**Target band gap of AlP (zinc blende): search over the shear strain between [110] and [001]**

The aim is to find the shear strain between [110] and [001] at which the band gap of AlP (zinc blende) reaches 1.31 eV within 0.01 eV. Each run uses PBEsol+D3(BJ) in VASP 6.6.1. Only the settings 0, +1.2, +2.4 and +3.6 % are available for calculation.

The first run, at 0 %, gives 1.40 eV.

A value that is too high at the end of the range leaves only one direction open. This was the case for the first run. The next run used +1.2 %. The calculation gave 1.35 eV.

A linear estimate gives about +2.2 %. The nearest setting that can be used is +2.4 %. It gives 1.28 eV.

No available setting meets the target of 1.31 eV within the tolerance. The target falls between the results for +1.2 % and +2.4 %, which are adjacent settings. Of these two, +2.4 % comes closest, with 1.28 eV. Linear interpolation places the target at about +1.9 %.